To find the pressure that brings the lattice parameter a of SrYIr4C4 (F222) to 6.34 Å (within 0.01 Å), a series of PET-MAD-S 1.6 calculations was run in UPET 0.3.1. Runs are available only at 0, 2, 4, 6 and 8 GPa.

Starting at 0 GPa yields 6.38 Å.

At this stage the value is too high. Given that pressure usually shortens the lattice parameters, 2 GPa is the setting to try. It returns 6.37 Å.

The next setting comes from a straight line through the last two runs, which hits the target at roughly 8.0 GPa. Nearest available is 8 GPa, with 6.31 Å.

Since the results at 2 GPa and 8 GPa bracket the target, the next run is at 6 GPa, which lies between them. Result: 6.34 Å.

This lies within tolerance of the target of 6.34 Å, and the search ends after four runs.